This memo records a search for the pressure at which Bi (R-3m) has a longitudinal speed of sound of 2.693 km/s, within 0.020 km/s, using PBEsol in VASP 6.6.1. Runs are available only at the following settings: 0, 1, 2 and 4 GPa.

Starting at 0 GPa, the calculation gives 2.409 km/s. First run at an extreme setting: value too low. Remaining settings are all on one side. Next run: 2 GPa, result 2.700 km/s. This is within tolerance of the target, and the search ends. Interpolation between the runs puts exactly 2.693 km/s at about 1.95 GPa.